## Search among crystals that contain copper for a specified volume per atom

For 12 crystals that contain copper, the volume per atom is computed one by one with PBEsol using VASP, until a value of 16.2 Å³ within 0.5 Å³ is found. The candidates are listed below together with their known mean atomic mass.

| candidate | structure | mean atomic mass (u) |
|---|---|---|
| BaCu2S3 | Cmcm | 60.1 |
| Cd2CuO3 | Immm | 56.1 |
| AlInCu2O4 | Imm2 | 41.6 |
| TiCu2HgTe4 | I-42m | 110.7 |
| TiAlCoCu | Pmmm | 49.3 |
| LiAl4Cu3O8 | C2 | 27.1 |
| CuSbSe2 | P3m1 | 85.8 |
| CuWO4 | P-1 | 51.9 |
| La2TiCuSe6 | Fm-3m | 86.3 |
| Cu5AgSn2 | Pmm2 | 82.9 |
| Sc2V2CuPd | P4/mmm | 60.3 |
| CuInS2 | R3m | 60.6 |

Earlier results for crystals that contain copper show that a higher mean atomic mass mostly goes with a larger volume per atom. This is used to guide the choice of candidates.

1. For CuSbSe2, the first candidate, a volume per atom of 25.0 Å³ is calculated.
2. Since the result is too high, a lower mean atomic mass is required. The candidate CuWO4 (51.9 u) gives 11.0 Å³.
3. A straight line through the last two results puts the target at a mean atomic mass of about 64.5 u. Of the remaining candidates, CuInS2 comes nearest (60.6 u) and gives 19.2 Å³.
4. A straight line through the last two results puts the target at a mean atomic mass of about 57.4 u. Of the candidates left, Cd2CuO3 comes nearest, at 56.1 u. It gives 12.0 Å³.
5. Since the result is too low, a higher mean atomic mass is required. The candidate Sc2V2CuPd (60.3 u) gives 15.9 Å³.

The target, 16.2 Å³, is met by this crystal, which is therefore the one sought.